## Target mean nearest-neighbour distance for TaW7 (C2/m): search over biaxial strain in the (001) plane

Goal: a mean nearest-neighbour distance of 2.712 Å for TaW7 (C2/m), within 0.003 Å, by varying the biaxial strain in the (001) plane. All runs use GFN1-xTB in tblite. Only the settings -2.25, -1.5, -0.75 and 0 % are available for runs.

A first run at -1.5 % yields 2.727 Å. So far the value is too high. Given that stretching a crystal usually moves its atoms apart, -2.25 % is run next and produces 2.710 Å. That is close enough to 2.712 Å, and no further runs are made.